The task is to identify which of 12 crystals that contain niobium has a formation energy of -1.44 eV/atom within 0.10 eV/atom. Candidates are calculated one after another with PBEsol, using SIESTA 5.4.2. The mean nearest-neighbour distance of each candidate, known from earlier calculations, is listed in the following table.

```
candidate	structure	mean nearest-neighbour distance (Å)
NbSbO4	Cmmm	2.0329
HfNbV2O8	Pmmm	1.9645
Nb2AlCu	Pmmm	2.7127
Sr2LaNbO6	P4/mmm	2.2454
HfTiNb2Ge8	C222	2.6458
TiNbN2	P3m1	1.9624
NbPt	CsCl type	2.7837
Ti7NbN8	C2/m	2.0977
ZrNbCN	P4/mmm	2.2479
NbAg	P4/mmm	2.7504
TiNbAl2	I4/mmm	2.7932
NbVW2	C2/m	2.6806
```

The choice of the next candidate was guided by earlier results for crystals that contain niobium, according to which the formation energy mostly rises with the mean nearest-neighbour distance.

The calculation for NbVW2, chosen as the first candidate, gives -0.04 eV/atom. A crystal with a smaller mean nearest-neighbour distance is required because the result lies above the target. Sr2LaNbO6, with a mean nearest-neighbour distance of 2.2454 Å, is calculated next and gives -2.86 eV/atom. A crystal with a larger mean nearest-neighbour distance is required because the result lies below the target. HfTiNb2Ge8, with a mean nearest-neighbour distance of 2.6458 Å, is calculated next and gives -0.46 eV/atom. As the value exceeds the target, a candidate with a smaller mean nearest-neighbour distance is chosen, namely ZrNbCN (2.2479 Å), which yields -1.37 eV/atom. This is within the tolerance of the target, -1.44 eV/atom, and this crystal is therefore identified as the one sought. The search ended after four runs.